### Search for the strain along [1-100] under uniaxial stress that gives CuRhO2 (R-3m) the wanted transverse strain

At which strain along [1-100] under uniaxial stress does the transverse strain of CuRhO2 (R-3m) reach -0.20 %, within 0.04 %? This was determined with r2SCAN calculations in VASP 6.6.1. Only the settings -1.6, -0.8, +0.8 and +1.6 % were accessible in the calculations.

The search begins at +1.6 %, where the result is -0.44 %. The value obtained so far is too low. Since a crystal that is stretched in one direction usually shrinks across it, the next run uses -0.8 %, which gives 0.22 %. The linear estimate based on the last two runs is about +0.73 %. Running at the nearest available setting, +0.8 %, yields -0.22 %. Since this is within the tolerance, no further runs are needed, and the search is complete after three runs.